**Finding the strain along [010] under uniaxial stress that sets the minimum direct gap of Al2In2As3P (Cm)**

This search looks for the strain along [010] under uniaxial stress at which the minimum direct gap of Al2In2As3P (Cm) comes to 0.76 eV, within 0.01 eV. Each run uses PBE in CP2K 2026.2. The crystal structures were relaxed beforehand with another method, PBEsol. Only the values -2.4, -1.6, -0.8 and 0 % can be sampled in the calculations.

We start at 0 %. The result is 0.87 eV. Run one used the outermost setting, and the value came out too high. The remaining settings are all on one side. The search moved to -0.8 %. This run gave 0.84 eV. From a straight line through the last two points, the target lies at about -2.93 %. The run at -2.4 % gives 0.76 eV. This result lies close enough to the target of 0.76 eV. The search stops after three runs.